Identifying a crystal with the required band gap among crystals of space group Cm

The aim is to identify which of 14 crystals of space group Cm has a band gap of 2.120 eV, within 0.090 eV. The band gap is calculated for one candidate at a time, using HSE06@PBE in GPAW. Prior to these calculations, all structures were relaxed with r2SCAN.

The following table lists the candidates and their known mean atomic mass.

```
candidate	mean atomic mass (u)
ZnCd3S4	66.4
Zn4TeSeS2	66.5
Zn5HgTe6	107.8
ZrSi2SnSO7	34.2
Al2Ga3InAs6	69.0
GaAl3N4	25.8
Al2Ga2AsP3	45.2
BeCd5SeS5	67.5
Cd6TeS5	80.2
ZnCdHgS3	79.1
HgPb3Se2S2	130.5
ZnCdHgSe3	102.5
AlGa2SbAs2	73.0
Si18GeSn	34.8
```

In earlier results for crystals of space group Cm, those with a higher mean atomic mass have mostly shown a smaller band gap. The search makes use of this relation when selecting candidates. Starting with Zn5HgTe6, the result obtained is 1.645 eV. This is too low, so a crystal with a lower mean atomic mass is chosen next: ZnCdHgSe3, with a mean atomic mass of 102.5 u. It gives 0.949 eV. Contrary to expectation, the result for ZnCdHgSe3 is further from the target. The mean atomic mass alone does not account for the behaviour, and the search continues. Since the result falls short of the target, the next candidate should have a lower mean atomic mass. Al2Ga3InAs6, at 69.0 u, is selected and yields 1.244 eV. As the result is too low, a candidate with a lower mean atomic mass is taken next. For Al2Ga2AsP3 (45.2 u), the calculation gives 2.087 eV. With this result the search is complete after four runs. The crystal matches 2.120 eV within the tolerance.